The question for WMoN2 (P6_3/mmc) is at which biaxial strain in the (0001) plane its strain normal to the plane reaches 0.567 %, within 0.080 %. We answer it with PBE calculations in the unnamed code. For this study, runs are limited to -1.5, -0.75, +0.75 and +1.5 %, with nothing in between.

Starting point: -1.5 %, which gives 0.830 %. So far the result is too high. We know that a crystal that is stretched in a plane usually gets thinner across it, so that points to +0.75 % as the next setting. It gives -0.441 %. A linear estimate from the last two points puts the target near -1.03 %, so we run the closest setting, -0.75 %, and get 0.418 %. No setting hits the target. The target of 0.567 % falls between the results for -1.5 % and -0.75 %, but neither lands within the tolerance. The closest is -0.75 %, at 0.418 %. A straight line between the two puts the target at roughly -1.02 %.